The question: at which pressure does the density of WSi2 (I4/mmm) reach 10.06 g/cm³, within 0.03 g/cm³? We answer it with PBEsol calculations in GPAW. The setting is limited to a fixed set. It can take 0, 4, 8, 12 and 16 GPa, and nothing in between.

We start at 0 GPa. The result is 9.90 g/cm³. So far the value is too low. Physics helps here: pressure raises the density. The next run therefore uses 8 GPa and gives 10.23 g/cm³. From the last two runs, a linear estimate gives about 3.9 GPa. The closest setting we can use is 4 GPa. This gives 10.07 g/cm³. This is within the tolerance. The search ends after three runs.

The table lists all runs described above, in the order they were made.

```
pressure (GPa)  density (g/cm³)
0                          9.90
8                         10.23
4                         10.07
```